The question here is the thickness of a film with (100) faces at which the surface energy of HfGeSe (P4/nmm) comes to 0.952 J/m², within 0.020 J/m². It is answered by calculations with PBEsol in the unnamed code. Calculations can be done at 3.7, 7.4, 11.1 and 14.7 Å and at no other setting.

A first calculation at 11.1 Å yields 1.377 J/m². With the value too high and the direction unknown after one run, the next run is at 7.4 Å. It yields 1.361 J/m². Since the last step fell short, the next run goes further, to 3.7 Å, and gives 0.960 J/m². This agrees with 0.952 J/m² to within the tolerance, and the search is complete.